# Finding the biaxial strain in the (11-20) plane for a set density in In2AsP (R3m)

This entry finds the biaxial strain in the (11-20) plane at which the density of In2AsP (R3m) reaches 5.126 g/cm³, within 0.020 g/cm³. Calculations with PBE in VASP supply each value. Only the settings -2.4, -1.2, 0, +1.2 and +2.4 % are available for this search.

The first run, at 0 %, gives 4.972 g/cm³.

The current value is too low. It is known that stretching a crystal usually lowers its density. This points the search to -2.4 %, and the run there gives 5.130 g/cm³. This meets the target of 5.126 g/cm³ within the tolerance, so no further run follows.